Selection of a crystal by band gap from crystals that contain cadmium

Among 14 crystals that contain cadmium, we search for one with a band gap of 0.603 eV, within 0.100 eV. Candidates are calculated one at a time with PBEsol in GPAW. Earlier calculations give the formation energy of each candidate, listed below.

```
candidate   structure  formation energy (eV/atom)
CdCu2SiO4      Pmn2_1                     −1.3467
CdSnSb2           R3m                      0.0411
Zn2CdS3          P3m1                     −0.7407
Cd3S3O10         P2_1                     −1.3039
Cd3AsP          P-6m2                      0.0334
Sr4CdHgGe2       R-3m                     −0.5226
MgZnCdTe3      P6_3mc                     −0.5112
Mg2Zn3CdO6         R3                     −1.7755
CdCu3            Pmmm                      0.0385
Y2CdPdSn4      P4/mmm                     −0.5979
Nb2Cd2O7        Fd-3m                     −2.1644
CdPbTe2          P3m1                     −0.2180
InCd2AgS4      Pmn2_1                     −0.5404
CdTiO3            R3c                     −2.2953
```

Earlier results for crystals that contain cadmium show that those with a higher formation energy mostly have a smaller band gap, which guides the choice.

First, Cd3AsP is calculated: 0.000 eV. The result is too low. Next is MgZnCdTe3, whose formation energy is lower (−0.5112 eV/atom), giving 0.968 eV. By a straight line through the two latest results, the target lies near a formation energy of −0.3058 eV/atom. CdPbTe2, at −0.2180 eV/atom, is nearest and gives 0.661 eV. The result is within tolerance, and the search ends with this crystal after three runs.